The task is to find the biaxial strain in the (010) plane at which ZnCd2SeS2 (Imm2) has a mean nearest-neighbour distance of 2.4296 Å, within 0.0010 Å, using PBEsol in GPAW. Calculations are available only at -2.4, -1.6, -0.8 and 0 %.

At 0 %, the first run gives 2.4511 Å. The value so far is too high. Since stretching a crystal usually moves its atoms apart, the next setting is −1.6 %, which gives 2.4364 Å. The last two runs, joined by a straight line, point to about −2.34 %. At −2.4 %, the nearest available setting, the value is 2.4300 Å. This is within the tolerance, so the search ends after three runs.

The complete set of runs, in chronological order, is given in the table.

```
strain (%),mean nearest-neighbour distance (Å)
0,2.4511
-1.6,2.4364
-2.4,2.4300
```